Finding a crystal with a chosen refractive index among crystals of space group P4mm

This section records a search among 13 crystals of space group P4mm for one with a refractive index of 2.28, with a tolerance of 0.02. Candidates are calculated one after another with PBE using VASP. The following table lists the band gap of the candidates, drawn from calculations carried out earlier.

| candidate | band gap (eV) |
|---|---|
| Ca2ZrHfO6 | 3.55 |
| NaTi2BiO6 | 2.42 |
| NaZr2BiO6 | 2.78 |
| Mg2ZnCdO4 | 0.44 |
| Ti2SnPbO6 | 1.11 |
| CsRbICl | 4.06 |
| ZrHfPb2O6 | 2.24 |
| K2Ca2AsP | 1.47 |
| BaCa2AsP | 1.65 |
| Ba2HfTiO6 | 2.39 |
| SrTi2SnO6 | 1.19 |
| NaHf2BiO6 | 2.76 |
| PbZrO3 | 2.23 |

Among crystals of space group P4mm, a larger band gap has mostly gone with a lower refractive index in earlier results, and the choice of candidates is guided by this.

The first candidate is ZrHfPb2O6, with a refractive index of 2.45. This is too high, so the next candidate has a larger band gap: NaZr2BiO6, with 2.78 eV. It gives 2.21. On a straight line through the two latest results, the target corresponds to a band gap of about 2.62 eV. Among the remaining candidates NaHf2BiO6 is nearest, with 2.76 eV. Its value is 2.19. The result for NaHf2BiO6 moved away from the target, against the rule of thumb, so band gap is not all that counts. The search continues. Since the result falls short of the target, NaTi2BiO6 is chosen next for its smaller band gap of 2.42 eV. Its value is 2.28. This is the crystal sought, as its value is close enough to 2.28.